The task is to find which of 8 crystals that contain indium has a volume per atom of 21.092 Å³, to within 0.700 Å³. We work through the candidates one by one. The calculations use PBEsol in VASP.

The following table lists the mean atomic mass of the candidates, which is already known.

| candidate | mean atomic mass (u) |
|---|---|
| In3SbP2 (C222_1) | 88.0 |
| ScInN2 (P2/m) | 46.9 |
| Ga6InAs7 (R3m) | 75.5 |
| ScAl2In3N6 (P2/m) | 44.0 |
| In2CuAu4Sn (Pmm2) | 150.0 |
| AlGa4In3Sb8 (Pm) | 101.5 |
| In2AsP (Cm) | 83.9 |
| YSc3InN5 (Imm2) | 40.9 |

Among crystals that contain indium, a higher mean atomic mass mostly goes with a larger volume per atom. This is known from earlier results. It guided my choice.

The search begins with ScInN2. Its volume per atom is 11.901 Å³. This is too low. So we pick a crystal with a higher mean atomic mass: In3SbP2, with 88.0 u. It gives 28.158 Å³. A linear estimate from the last two results gives a mean atomic mass of about 70.1 u. Ga6InAs7 is the closest of the remaining candidates, with 75.5 u. It gives 23.458 Å³. The closest result was Ga6InAs7's, at 23.458 Å³. It is still outside the range where the wanted crystal should be. That range is 46.9 u to 75.5 u for the mean atomic mass, based on the results so far and the search rule. No untried candidate falls inside it, so the search ends here.